Using GLLB-SC in GPAW 26.7.0, we search for the number of layers that gives SnS2 (P6_3mc) a band gap of 2.41 eV, within a tolerance of 0.02 eV. The crystal structures had been relaxed beforehand, using PBE+D3(BJ). Calculations can be done at 1, 2, 3 and 4 layers and at no other settings.

A first run at 2 layers comes out at 2.62 eV. This lies above the target. To see which way the value moves, we run at 1 layer as well and get 2.81 eV. The value moved away from the target, so the next run is at 3 layers, in the opposite direction, giving 2.53 eV. That step went the right way but not far enough, so we go further, to 4 layers. It gives 2.42 eV. This lands close enough to 2.41 eV, and we stop.